The task is to find, among 10 crystals that contain manganese, a crystal whose volume per atom is 33.297 Å³ to within 0.300 Å³. The volume per atom is computed with SevenNet-0 in SevenNet, one crystal after another. As a guide we use the mean atomic mass, known for all candidates and listed below.

```
candidate           mean atomic mass (u)
Mn3ZnF8 (P2/m)                     31.85
MnCoNi5Ir (Pmmm)                   74.94
Mn3Ni2PtSb3 (P3m1)                 93.62
Mn2FeCo9 (P4/mmm)                  58.01
Mn3CdTe4 (R3m)                     98.45
MnFe2Ni3B6 (Amm2)                  33.96
V2MnGa2Ni3 (Pn-3m)                 59.04
MnNiSb (I-4m2)                     78.46
Y2Mn2O7 (Fd-3m)                    36.33
MnFe4W (P6_3mc)                    77.03
```

Among crystals that contain manganese, a higher mean atomic mass has so far mostly gone with a larger volume per atom. This guides the choice of the next candidate. For MnFe4W, the first crystal we calculate, the volume per atom is 11.849 Å³. As the value falls short of the target, the next candidate is chosen with a higher mean atomic mass. This is Mn3CdTe4 (98.45 u), which yields 33.253 Å³. The search ends here, since this is the crystal we wanted.